The task is to find the biaxial strain in the (0001) plane that brings the minimum direct gap of B2PN (R3m) to 1.46 eV, within 0.01 eV. Calculations with PBE in CP2K answer it. We restrict the search to -1, 0, +1 and +2 %, since the setup allows runs at these settings only.

The first run, at 0 %, gives 1.51 eV. We are above the target, but one result cannot show the direction. A second run at +2 % gives 1.37 eV. Drawing a straight line through the last two results, we expect the target at about +0.7 %. The closest setting we can use is +1 %, which gives 1.45 eV. This falls within the tolerance, which completes the search in three runs.